Among 11 crystals that contain arsenic, we look for a minimum direct gap of 1.24 eV, within 0.10 eV, and run PBE in VASP on one candidate at a time. Before these calculations, we relax the crystal structures with PBEsol.

The following table lists the mean atomic mass, known beforehand for every candidate.

| candidate | mean atomic mass (u) |
|---|---|
| Al2Ga3Sb3As2 (Imm2) | 77.83 |
| As2O3 (Pccn) | 39.57 |
| AlGa6SbAs6 (Cm) | 72.62 |
| AlGa7As8 (P-4m2) | 69.65 |
| AlGa4InAs2P4 (Cm) | 57.87 |
| GaAlAs2 (Cm) | 61.64 |
| BAs (zinc blende) | 42.87 |
| Al3Ga2InAs6 (Pm) | 65.40 |
| CaCd2As2 (P-3m1) | 82.95 |
| Mg2As2O7 (C2/m) | 28.22 |
| Cu6Hg3As4S12 (R3) | 66.70 |

Earlier results for crystals that contain arsenic show that those with a higher mean atomic mass mostly have a smaller minimum direct gap. This guides the choice of candidates. Al3Ga2InAs6 comes first and gives 0.77 eV. Since the value lies below the target, we choose a lower mean atomic mass and calculate AlGa4InAs2P4 (57.87 u), which gives 1.26 eV. This crystal meets 1.24 eV, and the search concludes.